## Strain along [11-20] under uniaxial stress as a control on the onset of strong absorption of SnS2 (P6_3mc)

This search targets an onset of strong absorption of 3.62 eV, within 0.01 eV, for SnS2 (P6_3mc). The variable is the strain along [11-20] under uniaxial stress, and HSE06+D3 calculations in VASP 6.6.1 supply each value. Only the settings -2, -1, 0, +1 and +2 % enter the calculations, so the answer must come from among them.

We begin at -1 % and obtain 3.76 eV. The first value is too high, but the way down is not yet clear. A run at +1 % gives 3.67 eV.

A linear estimate places the target at about +2.1 %. Taking the nearest available setting, +2 %, we obtain 3.62 eV. This meets the target of 3.62 eV within the tolerance, so no further runs are needed.